Which of these 12 crystals that contain potassium has a refractive index of 1.901, within 0.040? The refractive index is calculated with PBE in VASP, one candidate at a time.

The table below lists the minimum direct gap of each candidate, taken from earlier calculations.

| candidate | minimum direct gap (eV) |
|---|---|
| K2ZrAlBO6 (R3m) | 3.5 |
| KNaGeF6 (F-43m) | 5.7 |
| K2ClF (P4/mmm) | 5.0 |
| K3Cr2AgO8 (P-3m1) | 2.3 |
| K2TaNbO6 (R3m) | 2.3 |
| K2TaNbO6 (Fm-3m) | 1.8 |
| Rb2KScH6 (Fm-3m) | 2.9 |
| KNa2PS4 (I-42m) | 2.6 |
| K2NaAlF6 (Fm-3m) | 6.8 |
| KHF2 (I4/mcm) | 7.0 |
| KTaO3 (Cmcm) | 4.1 |
| KCdCO3F (P-6m2) | 1.7 |

As a guide, earlier results show that crystals that contain potassium with a larger minimum direct gap mostly have a lower refractive index.

First up is KTaO3, with a result of 1.652.

That is too low, so the next candidate has a smaller minimum direct gap: KNa2PS4, with 2.6 eV. It gives 1.881.

So this is the crystal in question, and the search stops after two runs.